**Steering ZrCo2SnH6 (Amm2) towards a target volume per atom through the biaxial strain in the (001) plane**

The question is simple: for which biaxial strain in the (001) plane does the volume per atom of ZrCo2SnH6 (Amm2) come to 8.855 Å³, within a margin of 0.010 Å³? Calculations with PET-OMat-S in UPET 0.3.1 supply the answer. Only certain settings are open to the calculations here, namely -1.6, -0.8, 0, +0.8 and +1.6 %.

The opening run is made at −1.6 % and returns 8.564 Å³. So far the value is too low. Since stretching a crystal usually gives it more volume, the next setting to try is −0.8 %, which gives 8.651 Å³.

The linear estimate from the two latest runs is about +1.08 %. Running at +0.8 %, the nearest possible setting, gives 8.800 Å³. Drawing a straight line through the two most recent results puts the target near +1.39 %. We run at +1.6 %, the closest setting on offer, and get 8.854 Å³. That is within the tolerance, so the search stops here.